This search covers 9 crystals that contain silicon. It looks for a bulk modulus of 201.72 GPa, within 6.00 GPa. Each run is a PET-OMat-S calculation in UPET for a single candidate.

Input data: the volume per atom of each candidate, from earlier calculations.

| candidate | structure | volume per atom (Å³) |
|---|---|---|
| Ti2Pt2Si3Ge | Pm | 15.828 |
| Si4Ge7Pb3 | Cm | 26.197 |
| HfV3Si4 | Pm | 14.223 |
| NiRuSi2 | P2_1 | 12.254 |
| AlCuSiSe4 | I-4 | 23.265 |
| ZrTaV2Si8 | C222 | 14.299 |
| HfW2Si3Ge3 | I4mm | 15.314 |
| NiIrSi2 | Pmm2 | 12.790 |
| Mg4SiSn3P8 | P3m1 | 24.673 |

For crystals that contain silicon, earlier results link the volume per atom to the bulk modulus. A larger volume per atom mostly means a lower bulk modulus. Candidates are chosen accordingly. The first candidate is HfV3Si4. Its bulk modulus comes out as 165.36 GPa. The value lies below the target. So the next candidate should have a smaller volume per atom. NiRuSi2 is chosen, at 12.254 Å³. Its result is 211.33 GPa. The target should lie near a volume per atom of 12.666 Å³, by a straight line through the last two results. NiIrSi2 has 12.790 Å³, the nearest value left. The calculation gives 201.38 GPa. This is the crystal looked for. The search concludes.